The question here is which of 11 crystals that contain germanium has a mean nearest-neighbour distance of 2.45 Å, within 0.03 Å. The mean nearest-neighbour distance is calculated with PBEsol in VASP, one candidate at a time. Here are the candidates with their mean atomic masses, which are known in advance:

```
candidate          mean atomic mass (u)
NiPt7Si5Ge3 (Pm)                 111.41
ZrSiGeN4 (Cm)                     35.42
MgHgGePbAs4 (I-4)                100.55
Si5GeSnPb (Cm)                    67.37
NaGe2 (CdI2 type)                 56.08
GeSnPb4 (P3m1)                   170.02
Zr2GeSnO8 (I-42m)                 41.81
Si6GeSn5 (P31m)                   69.56
ZrHf3Si6Ge2 (C2)                  78.37
Co2Ge (Pnma)                      63.50
Hf2Si3Ge5 (I-4m2)                 80.44
```

What helps here is that, for crystals that contain germanium, earlier results show a higher mean atomic mass mostly going with a larger mean nearest-neighbour distance. I picked candidates on that basis.

1. The first candidate was Co2Ge, with a mean nearest-neighbour distance of 2.34 Å.
2. That is too low, so the next candidate has a higher mean atomic mass: Hf2Si3Ge5, with 80.44 u. It gave 2.45 Å.

That matches the target of 2.45 Å within the tolerance, so this is the crystal I was looking for. It took two runs to find it.